LDA calculations in CP2K are run on 10 crystals that contain aluminium, one at a time, until one shows an effective electron mass of 0.373 mₑ within 0.010 mₑ. The calculations start from structures that had already been relaxed with r2SCAN.

From earlier calculations, the candidates have the following minimum direct gaps:

| candidate | structure | minimum direct gap (eV) |
|---|---|---|
| Mg4ScAlO7 | P6_3/mmc | 3.3 |
| Mg3Sc2Al3InO12 | Cm | 3.6 |
| Sc3Zn2AlO8 | R-3m | 3.1 |
| Sc4AlInN6 | C2/m | 1.6 |
| Al5BN6 | P3m1 | 4.4 |
| LaYAl2O6 | R32 | 4.5 |
| MgAl2SnO6 | R32 | 1.7 |
| Y2Sc3Al3N8 | Cm | 1.1 |
| AlIn2N3 | P3m1 | 0.4 |
| Al3GaSb4 | Cc | 0.7 |

Among crystals that contain aluminium, a larger minimum direct gap has mostly gone with a larger effective electron mass in earlier results, and the search uses this.

The search starts with MgAl2SnO6, which yields 0.326 mₑ. Since the value falls short of the target, we pick Sc3Zn2AlO8, with a larger minimum direct gap of 3.1 eV. Its result is 0.375 mₑ. With this result, the crystal fits the target of 0.373 mₑ, and no further candidates are needed. The search took two runs.